Calculations with GFN1-xTB in tblite 0.8.0 were used to find the biaxial strain in the (10-10) plane at which Ru (hcp) attains a mean nearest-neighbour distance of 2.62 Å, within 0.01 Å. The settings available for the runs are limited to -3, -1.5, 0, +1.5 and +3 %.

Initially, a value of 2.69 Å was obtained at 0 %.

Because stretching a crystal usually moves its atoms apart, a value that is too high indicates on which side the next setting should lie. Accordingly, -3 % was tried, with a result of 2.62 Å. This result is within the tolerance, so the search was concluded.